For SiGe3 (R3m), the goal is an electron affinity of 3.644 eV, with a tolerance of 0.003 eV. The setting to vary is the thickness of a hydrogen-capped film with (11-20) faces, and each run is an LDA calculation in the unnamed plane-wave code. The available runs cover 5.9, 7.9, 9.8 and 11.8 Å and nothing in between.

The search opens at 7.9 Å, where the result is 3.488 eV. The value is below the target. One point gives no direction, so we try 11.8 Å next and get 3.642 eV. With the target reached within the tolerance, no further runs are needed. In total the search took two runs.